**Searching over the strain along [0001] under uniaxial stress for a wanted mean nearest-neighbour distance of MgZnSeS (P3m1)**

Here we search for the strain along [0001] under uniaxial stress that gives MgZnSeS (P3m1) a mean nearest-neighbour distance of 2.4084 Å, to within 0.0005 Å. The calculations are done with vdW-DF-C09, using SIESTA 5.4.2. It helps to know from the start that runs are possible only at -0.8, 0, +0.8 and +1.6 % and at no setting in between.

The search starts at 0 %, where the result is 2.4019 Å. Let us use what we know from physics. The current value is too low, and stretching a crystal usually moves its atoms apart. That points us toward +0.8 %, and the calculation gives 2.4051 Å.

If we draw a straight line through the last two results, it meets the target at roughly +1.62 %. We take the closest available setting, +1.6 %, and get 2.4083 Å. This is within the tolerance, so we stop. In total the search needed three runs.